### Picking a crystal by its maximum zone-centre phonon frequency without LO shift from crystals of space group R3m

Which of these 11 crystals of space group R3m has a maximum zone-centre phonon frequency without LO shift of 890.7 cm⁻¹, within 30.0 cm⁻¹? We calculate the maximum zone-centre phonon frequency without LO shift for one candidate at a time, using PET-OMAD-S in UPET 0.3.1.

The mean atomic mass is already known for every candidate. Here it is:

| candidate | mean atomic mass (u) |
|---|---|
| Si4GeC5 | 24.5 |
| NbVCO | 43.0 |
| TaNb2WGe4 | 105.1 |
| Ga2In5P7 | 66.5 |
| GePb2C | 124.8 |
| YSc4In2N7 | 42.6 |
| InAlSb2 | 96.3 |
| InB3Sb4 | 79.3 |
| ScSbSe3 | 80.7 |
| Al2Ga3AsN4 | 39.4 |
| HfSiGe4N8 | 43.5 |

Earlier results for crystals of space group R3m show that those with a higher mean atomic mass mostly have a lower maximum zone-centre phonon frequency without LO shift. We use this to guide our choice.

For Ga2In5P7, the first one we try, the maximum zone-centre phonon frequency without LO shift is 352.8 cm⁻¹. Since the result is too low, the next candidate should have a lower mean atomic mass. We take Al2Ga3AsN4 (39.4 u) and get 731.9 cm⁻¹. If we draw a straight line through the last two results, the target falls at a mean atomic mass of about 28.0 u. The closest remaining candidate is Si4GeC5 (24.5 u), which gives 892.1 cm⁻¹. We have found our crystal, so the search is finished.